For GaSb (zinc blende), which share of Ga replaced by Al gives a mean nearest-neighbour distance of 2.671 Å, within 0.002 Å? We answer this with calculations in SevenNet, using SevenNet-l3i5. The choice of settings is limited to 0, 25, 50, 75 and 100 %, and no further values can be calculated.

At 100 %, the starting point, the result is 2.701 Å. With the first setting already at the limit of the range and its result too high, every remaining candidate lies on one side. Next in line is 50 %, with a result of 2.684 Å. The direction was right, but the step fell short, so we continue to 0 %. The result is 2.670 Å. Since this is close enough to 2.671 Å, the search ends at this point. An interpolation between the runs puts the point of exactly 2.671 Å at roughly 3.6 %.